Finding the biaxial strain in the (100) plane at which LaFe2AsN (Cmcm) reaches a target volume per atom

The task is to bring the volume per atom of LaFe2AsN (Cmcm) to 14.659 Å³, within 0.030 Å³, by changing the biaxial strain in the (100) plane. Each run is a MACE-MPA-0 calculation in MACE. The choice is limited to -1, 0, +1 and +2 %. A run at a setting in between is not possible.

The first setting is -1 %. It gives 14.273 Å³. So far the result is too low. Because stretching a crystal usually gives it more volume, the next setting is 0 %. It gives 14.452 Å³. The linear estimate from the last two runs is about +1.2 %. The closest setting we can use is +1 %. There the result is 14.645 Å³. That is within the tolerance, so the search stops here.